Of 14 crystals of space group I4/mmm, one with a mean nearest-neighbour distance of 3.6974 Å, within 0.0500 Å, is sought. Each candidate is calculated in turn with PBEsol in VASP. Each candidate, with its mean atomic mass, which is already known:

```
candidate  mean atomic mass (u)
Na4I2O                     51.7
Gd2SbO2                    93.7
TiAl2                      33.9
Al2Ni5Pt                   67.8
Y2PdO4                     49.7
Mg3SeS2                    36.0
Sr2CrO4                    41.6
ZnSn4Se5                   93.5
Sc2BC2                     24.9
K5NaAu2O2                  64.4
HoFe2Sn2                  102.8
Cs2RbI3                   122.0
CuSn2                     100.3
Na3Hg                      67.4
```

Earlier results for crystals of space group I4/mmm show that those with a higher mean atomic mass mostly have a larger mean nearest-neighbour distance. This guides the choice among the candidates.

For Sr2CrO4, the first candidate, the mean nearest-neighbour distance is 2.0758 Å.

Below the target, so the choice moves to a higher mean atomic mass. Cs2RbI3 (122.0 u) gives 3.7226 Å.

This crystal is the one sought, and the search ends.